**In search of the right strain along [0001] under uniaxial stress: the volume per atom of AlBN2 (R3m)**

At which strain along [0001] under uniaxial stress does the volume per atom of AlBN2 (R3m) come to 8.255 Å³, within 0.006 Å³? I tried to answer this with PBEsol calculations in Quantum ESPRESSO 7.5. I could only run the calculations at -1, -0.5, 0, +0.5 and +1 %, so the answer has to come from those settings.

I began with 0 %, which gives 8.203 Å³.

So far the value was too low. It is well established that stretching a crystal usually gives it more volume, so the next setting to try was +1 %, and it gave 8.259 Å³.

This is within the tolerance, so the search is over.

Interpolated between the runs, the point of exactly 8.255 Å³ comes at about +0.929 %.